Which of 12 crystals that contain germanium has a minimum direct gap of 3.3 eV, within 0.1 eV? Candidates are calculated one at a time, using LDA in FLEUR. All crystal structures come from an earlier relaxation with PBEsol. The mean atomic mass of all candidates is already at hand:

```
candidate,structure,mean atomic mass (u)
CdGeO3,R-3c,46.6
Zn2GeSnO6,R3,41.8
ZrGeC2,P3m1,47.0
ZrHf2GeO8,C2/m,54.1
TiPtGe,half-Heusler,105.2
LaTiAlGeO6,F-43m,38.2
Mg2SiGeO6,R3,24.5
GeSnTe2,Cm,111.6
SiGe,P3m1,50.4
TaAlGe2O6,Fm-3m,44.9
GeO2,P3_221,34.9
Si2GeN4,Imma,26.4
```

Among crystals that contain germanium, a higher mean atomic mass mostly goes with a smaller minimum direct gap. Earlier results show this. The choice of candidate follows it.

First up: TiPtGe, with a calculated minimum direct gap of 1.8 eV. The value lies below the target. A candidate with a lower mean atomic mass is needed. ZrHf2GeO8, at 54.1 u, gives 1.9 eV. The result is too low. Next is Mg2SiGeO6, with a lower mean atomic mass (24.5 u). It gives 4.7 eV. Linear estimate for the mean atomic mass: about 39.3 u. Nearest remaining candidate: LaTiAlGeO6, at 38.2 u. Result: 2.6 eV. By a linear estimate, the target lies near a mean atomic mass of 33.6 u. The next candidate is GeO2 (34.9 u), the closest left. It gives 3.3 eV. This is the crystal that was looked for. The search took five runs.